For Te (P3_121), we look for the share of Te replaced by Se that brings the lattice parameter c to 5.28 Å, allowing a tolerance of 0.04 Å. Each run is an LDA calculation in Quantum ESPRESSO. For this question, results are available only for 0, 16.7, 50, 83.3 and 100 %.

We begin at 100 %, which gives 5.12 Å. Since the first run sat at an extreme setting and gave too low a value, only one direction is left to search. The next run used 50 %. It gave 5.55 Å.

A straight line through the last two runs reaches the target at about 81 %. The nearest setting available is 83.3 %, which gives 5.25 Å. With this, the target of 5.28 Å is met within the tolerance, and we stop.

All runs described above are summarised in the next table, in the order in which they were made.

| share replaced (%) | c (Å) |
|---|---|
| 100 | 5.12 |
| 50 | 5.55 |
| 83.3 | 5.25 |